## Control of volume per atom in Ge2SiN4 (P2_1/m) by biaxial strain in the (001) plane

We seek the biaxial strain in the (001) plane for which the calculated volume per atom of Ge2SiN4 (P2_1/m) equals 12.005 Å³ within 0.010 Å³. All runs use PBEsol in GPAW 26.7.0. Only the settings 0, +0.5, +1 and +1.5 % can be computed.

Starting at 0 %, the calculation gives 11.860 Å³.

The value so far is too low. Since stretching a crystal usually gives it more volume, the next setting is +0.5 %, which gives 11.931 Å³.

A straight line through the last two runs reaches the target at about +1.02 %. The nearest available setting is +1 %, which gives 12.002 Å³.

This agrees with the target of 12.005 Å³ to within the tolerance, which ends the search after three runs.